The question was at which pressure the density of Al2AsP (Cm) would reach 3.094 g/cm³, within 0.009 g/cm³, and we answered it with MACE-MPA-0 calculations in MACE. Only the settings 0, 1.5, 3 and 6 GPa are admissible for the calculations.

We opened with a run at 0 GPa. It returned 3.025 g/cm³. At this point the value was too low. We knew that pressure raises the density, so we moved to 1.5 GPa, which gave 3.073 g/cm³. We were moving the right way without getting there yet, so we pushed on to 3 GPa and got 3.120 g/cm³. In the end no setting worked. The target of 3.094 g/cm³ lay between the results for 1.5 GPa and 3 GPa, which were neighbours, but neither result fell within the tolerance. The closer one was 1.5 GPa, with 3.073 g/cm³. A straight line between the two results reached the target at about 2.2 GPa.